This entry records a search among 12 crystals of space group P3m1 for a Fermi velocity of 1.96 ×10⁵ m/s, within 0.20 ×10⁵ m/s. I run PBEsol in FLEUR MaX-R8.1 for one candidate at a time. Before these calculations I relaxed the structures with PBE.

The candidates and their mean atomic masses, which are already known:

```
candidate  mean atomic mass (u)
WMoN2                     76.95
TiAlIr                    89.02
FeCuSe2                   69.33
Nb2CO                     53.46
GaBBi2                   124.62
Cd2TeO                    92.10
CuPd2Sn                   98.77
B2SbN                     39.35
NiAuSnBi                 145.84
NbWC                      96.25
CoNiRu2                   79.94
Mn2TeSe                   79.11
```

Earlier results for crystals of space group P3m1 show that those with a higher mean atomic mass mostly have a higher Fermi velocity. I use this to guide the choice. My first calculation is for CoNiRu2. The result is 3.00 ×10⁵ m/s. To bring the value down I go to a lower mean atomic mass: FeCuSe2 at 69.33 u gives 1.95 ×10⁵ m/s. So this is the one, found after two runs.